The aim was to find the share of As replaced by Sb that brings the density of ZnAlAsSe (R3m) to 4.63 g/cm³, within 0.01 g/cm³. The calculations used LDA in CP2K. No setting other than 0, 33.3, 66.7 and 100 % is accessible to the calculations.

The starting point was 100 %, which gave 4.84 g/cm³. The search began at an extreme setting. That run gave a value above the target. All remaining candidates therefore lie on one side. The next run, at 66.7 %, gives 4.79 g/cm³.

Since the last step moved toward the target without reaching it, we went on to 33.3 %. This gave 4.72 g/cm³. The direction was right, but the step too small. We therefore continued to 0 % and obtained 4.64 g/cm³. This lies within the tolerance of the target value. No further runs are needed.